Which of 16 crystals of three elements has an elastic constant C11 of 191 GPa, within 20 GPa? To find out, the elastic constant C11 is calculated for one candidate at a time with PBEsol in the unnamed plane-wave code.

Earlier calculations give the volume per atom of each candidate, and these values are listed in the table below.

```
candidate  structure  volume per atom (Å³)
CuAgSn          R-3m                 18.79
GaInP2         P-4m2                 22.66
W3Mo2C5        P-6m2                 10.24
ThCu2Ge2      P4/nmm                 17.15
Nb2Fe3Mo        R-3m                 13.40
HfCrN2         P-6m2                  9.91
Ga6PN5          P3m1                 12.61
AgInTe2        I-42d                 33.00
TiSiC2        P6_3mc                 11.54
KCrS2           R-3m                 19.62
MgHfSi      P6_3/mmc                 17.33
ThBiTe        P4/nmm                 30.15
MgZn2O3       P6_3mc                 11.82
Ta3VN4         P-6m2                 10.12
HfSiC2          P3m1                 12.94
InCuSn2       P4/mmm                 22.20
```

Among crystals of three elements, a larger volume per atom has mostly gone together with a lower elastic constant C11 in earlier results, and the search uses this to decide which candidate to try.

1. The first candidate is InCuSn2, and its elastic constant C11 comes out as 68 GPa.
2. That result is too low, so a crystal with a smaller volume per atom comes next: MgHfSi, whose volume per atom is 17.33 Å³. It gives 165 GPa.
3. The linear estimate based on the two most recent results is a volume per atom of about 16.02 Å³. ThCu2Ge2 comes closest among the remaining crystals, at 17.15 Å³, and gives 188 GPa.

This is within the tolerance around the target of 191 GPa, so the crystal sought has been found.